We want the effective electron mass of AlB3N4 (P-6m2) at 0.564 mₑ, within 0.010 mₑ, and need the pressure that gets us there. Method: r2SCAN+D3(BJ), program: VASP 6.6.1. The available settings are limited to 0, 2, 4 and 6 GPa, and the answer must be sought among these.

At 0 GPa the first run comes out at 0.751 mₑ.

Since the first run already used an extreme setting and its value was too high, the search can only move one way. 4 GPa is next and gives 0.567 mₑ.

Close enough to 0.564 mₑ, so we're done.